# The pressure that gives BeSe (zinc blende) a chosen maximum zone-centre phonon frequency without LO shift

The target is a maximum zone-centre phonon frequency without LO shift of 552.64 cm⁻¹ for BeSe (zinc blende), within 7.00 cm⁻¹. The setting to vary is pressure. Each run uses PBEsol in VASP. The settings at which a calculation may be performed are restricted to 0, 5, 10 and 20 GPa.

Start at 20 GPa. The result is 642.58 cm⁻¹. The first value was too high. It came from a setting at the end of the range. Every other setting lies on the same side. We try 5 GPa and get 549.27 cm⁻¹. This is within the tolerance. The search ends here. Between the runs, the value 552.64 cm⁻¹ is reached at roughly 5.54 GPa. This comes from interpolation.